**A target density among crystals of space group Cc**

We searched 10 crystals of space group Cc for one with a density of 4.11 g/cm³, within 0.10 g/cm³, computing the density of each candidate in turn with LDA in SIESTA 5.4.2.

We already had the mean atomic mass of each candidate, listed here.

```
candidate  mean atomic mass (u)
PNO                       20.33
GaAgSeS                   72.16
MgZn3O4                   35.56
AlAgSeS                   61.47
VMnPN                     37.72
Zn3SeS2                   56.54
AsNO                      34.98
InAgSeS                   83.43
TiSiN2O                   23.99
AlIn2N3                   49.77
```

The choice is guided by earlier results for crystals of space group Cc, in which a higher mean atomic mass mostly came with a higher density.

A first calculation for MgZn3O4 yields a density of 5.17 g/cm³.

The result exceeds the target, so the next choice was PNO, with its lower mean atomic mass of 20.33 u. It gives 2.82 g/cm³.

A linear estimate from the last two results points to a mean atomic mass of about 28.69 u. Among those left, TiSiN2O (23.99 u) is closest, with a result of 2.89 g/cm³.

Too low, so a higher mean atomic mass was needed next. AsNO, with a mean atomic mass of 34.98 u, yields 4.06 g/cm³.

The target, 4.11 g/cm³, is thus matched within the tolerance, and the search ends with this crystal after four runs.